# Finding the right strain along [001] under uniaxial stress for a chosen uniaxial stress in Si3Bi4O12 (I-43d)

For Si3Bi4O12 (I-43d), the aim is a uniaxial stress of 2.060 GPa, within 0.200 GPa. The question is what strain along [001] under uniaxial stress gets there, and PBEsol calculations in VASP answer it. Runs are possible at -1.6, -0.8, +0.8 and +1.6 %, and at no other settings.

At +0.8 %, the starting point, the result is 1.057 GPa.

It is well established that more stretching needs more tensile stress. Given that the current value is too low, +1.6 % is the natural next choice, and it yields 2.052 GPa.

That is within the tolerance, so the search ends after two runs.